This section searches 10 films that contain phosphorus for a crystal with an ionisation energy of 5.200 eV, to within 0.040 eV. Each candidate in turn is calculated in GPAW 26.7.0 with SCAN. The structures used here are those obtained from a preceding relaxation with PBE.

Values of the band gap, known from earlier calculations, are available for all candidates and are gathered below.

```
candidate          crystal structure                    film  band gap (eV)
Al3GaAs3P(010)                    Cm                   6.0 Å            0.6
Ga4In2SbAsP4(100)                  –  8 Å, Sb at the surface            1.4
GaAlP2(11-20)                   P3m1                   7.8 Å            2.1
GaP(10-10)                  wurtzite                  13.4 Å            1.6
AlGa2As2P(11-20)                P3m1                   8.0 Å            1.4
AlGa4P5(100)                    Imm2                   7.8 Å            1.6
Al3As2P(11-20)                  P3m1                   8.0 Å            1.5
CaCuP(11-20)                P6_3/mmc                   6.1 Å            0.7
Ga3Sb2P(010)                    Imm2                  12.7 Å            0.4
BP(10-10)                   wurtzite                  13.8 Å            0.7
```

For films that contain phosphorus, earlier results link a larger band gap to a higher ionisation energy in most cases. The choice of the next candidate follows this rule.

1. A first calculation, for GaP(10-10), yields an ionisation energy of 5.504 eV.
2. This is too high, so a crystal with a smaller band gap comes next: Ga4In2SbAsP4(100), with 1.4 eV. It gives 5.190 eV.

This crystal is the one sought, and the search ends after two runs.